This search determines the biaxial strain in the (10-10) plane that gives Zr3N2 (R-3c) a mean nearest-neighbour distance of 2.237 Å within 0.002 Å. Each run is a PBEsol calculation in VASP. The available settings are limited to -1.5, -1, -0.5 and 0 %.

The search begins at 0 %, which gives 2.249 Å. The value so far is too high. Since stretching a crystal usually moves its atoms apart, the next setting is −0.5 %, which gives 2.238 Å. The value falls inside the tolerance, which ends the search.